### Search over pressure for a target minimum direct gap of SrTe (rock salt)

Wanted is the pressure at which the minimum direct gap of SrTe (rock salt) comes to 2.23 eV, give or take 0.01 eV. The answer comes from calculations with PBEsol in ABINIT. Runs are possible only at 0, 0.5, 1 and 2 GPa.

The first run, at 2 GPa, gives 2.19 eV. The first run used a setting at one end of the range. Its value was too low. Only settings on one side remain. The next run uses 0.5 GPa. It gives 2.27 eV. Joined by a straight line, the last two runs reach the target at about 1.25 GPa. So the next run is at 1 GPa, the nearest setting available. It gives 2.25 eV. The settings 1 GPa and 2 GPa are neighbours. The target 2.23 eV lies between their results. Neither result is within the tolerance. The closest is 1 GPa, with 2.25 eV. A straight line between the two results reaches 2.23 eV at about 1.33 GPa.